This section looks for a minimum direct gap of 2.69 eV, within 0.09 eV, among 13 crystals that contain arsenic. We compute the minimum direct gap of each candidate separately, with HSE03 in VASP. These calculations start from structures relaxed beforehand with PBE. The mean atomic mass of each candidate is already known. The table lists it.

<table>
<tr><th>candidate</th><th>structure</th><th>mean atomic mass (u)</th></tr>
<tr><td>Ga5InAs6</td><td>Cm</td><td>76.1</td></tr>
<tr><td>Al5As3P2</td><td>R3m</td><td>42.2</td></tr>
<tr><td>Al5As2P3</td><td>R3m</td><td>37.8</td></tr>
<tr><td>Al3SbAs2</td><td>P3m1</td><td>58.8</td></tr>
<tr><td>Al2In3As4P</td><td>Cm</td><td>72.9</td></tr>
<tr><td>In3AsP2</td><td>P3m1</td><td>80.2</td></tr>
<tr><td>Mg2As2O7</td><td>C2/m</td><td>28.2</td></tr>
<tr><td>Ga8AsP7</td><td>F-43m</td><td>53.1</td></tr>
<tr><td>Rb6BiAs</td><td>P4/mmm</td><td>99.6</td></tr>
<tr><td>Ga5BAs6</td><td>Cm</td><td>67.4</td></tr>
<tr><td>Ga2InAs2P</td><td>P3m1</td><td>72.5</td></tr>
<tr><td>Ga2SbAs</td><td>P-4m2</td><td>84.0</td></tr>
<tr><td>AlGaInAs3</td><td>P3m1</td><td>72.7</td></tr>
</table>

The choice follows a trend seen in earlier results for crystals that contain arsenic. Those with a higher mean atomic mass mostly have a smaller minimum direct gap.

1. Al2In3As4P is calculated first. It gives 1.08 eV.
2. Since the result is too low, Ga8AsP7 comes next. Its mean atomic mass of 53.1 u is lower. The calculation gives 1.96 eV.
3. A straight line through the last two results puts the target at a mean atomic mass of about 36.7 u. Of the crystals left, Al5As2P3 comes nearest, with 37.8 u. It gives 2.73 eV.

The crystal matches the target within the tolerance. The search ends.